**Shortest interatomic distance of LiTaS2 (P6_3/mmc) as a function of pressure**

For LiTaS2 (P6_3/mmc), the shortest interatomic distance depends on pressure. Which value gives 2.510 Å, within 0.002 Å? PBE calculations in the unnamed code decide. Only a limited set of settings is available. It consists of -2, -1, 0, 0.9, 2.1, 4.5, 9, 15, 22.5 and 30 GPa.

First try: 0 GPa. This gives 2.500 Å. We know that pressure usually brings the atoms closer together. The current value is too low. This points to -2 GPa as the next setting. The result is 2.509 Å. The result matches 2.510 Å within the tolerance. We stop here.